Objective: identify which of 9 boron vacancies in crystals that contain phosphorus has a defect formation energy of 1.223 eV, within 0.100 eV. The defect formation energy is calculated with PBEsol in GPAW 26.7.0, one candidate at a time.

For each candidate, maximum shift of a host atom is already available from earlier calculations:

| candidate | crystal structure | defect | max. shift of a host atom (Å) |
|---|---|---|---|
| AlBP2 | R3m | B vacancy, cell of 27 atoms | 1.731 |
| B12BiSb2As3P6 | Pm | B vacancy (site 4 of 9), cell of 23 atoms | 0.383 |
| B2PN | Cm | B vacancy (site 2 of 6), cell of 23 atoms | 0.210 |
| B12AsP | R3m | B vacancy (site 3 of 4), cell of 55 atoms | 0.261 |
| AlB3P4 | P-43m | B vacancy, cell of 31 atoms | 0.283 |
| B6P | R-3m | B vacancy (next to 6 B), cell of 27 atoms | 0.221 |
| B3SbAsP | P3m1 | B vacancy (next to 1 As and 3 P), cell of 23 atoms | 0.093 |
| BP | zinc blende | B vacancy, cell of 53 atoms | 0.014 |
| B3AsP2 | P3m1 | B vacancy (next to 1 As and 3 P), cell of 23 atoms | 0.081 |

For boron vacancies in crystals that contain phosphorus, earlier results show that those with a larger maximum shift of a host atom mostly have a lower defect formation energy. The next candidate is chosen on this basis.

The first candidate is the B vacancy in AlBP2, with a defect formation energy of 0.770 eV. The last value is too low. Moving to a smaller maximum shift of a host atom, the next candidate is the B vacancy in B12BiSb2As3P6, with 0.383 Å. It gives 1.177 eV. Result accepted: the B vacancy in B12BiSb2As3P6, with 1.177 eV. This meets the target of 1.223 eV after two runs.